# Screening crystals of space group P3m1 for a target minimum direct gap

Goal: among 8 crystals of space group P3m1, find one with a minimum direct gap of 1.391 eV within 0.100 eV. Each candidate is calculated in turn with LDA using GPAW. Listed below is the volume per atom for each candidate, taken from earlier calculations.

| candidate | volume per atom (Å³) |
|---|---|
| Mg3TeS2 | 24.9 |
| GaInSe2 | 25.4 |
| BaAlSiH | 19.9 |
| LaLuO3 | 13.9 |
| LaScO3 | 13.1 |
| B3SbAs2 | 14.6 |
| MgPbTeSe | 32.9 |
| MgZnCd2S4 | 21.9 |

The choice is guided by earlier results for crystals of space group P3m1: where the volume per atom is larger, the minimum direct gap is mostly smaller.

With LaLuO3 as the starting point, the result is 4.306 eV. Too high. Turning to a larger volume per atom, the next candidate is GaInSe2 (25.4 Å³), which gives 0.289 eV. Drawing a straight line through the last two points suggests a volume per atom of roughly 22.2 Å³, so MgZnCd2S4 (21.9 Å³) is next. It gives 1.556 eV. Above target, so the search moves to a larger volume per atom: Mg3TeS2 at 24.9 Å³ gives 1.241 eV. Between 21.9 Å³ and 24.9 Å³ is where the volume per atom of the wanted crystal should lie, judging by the results so far and the rule used for the search. No untried candidate lies in that range, so the search ends without a result. The closest value, 1.241 eV, belongs to Mg3TeS2.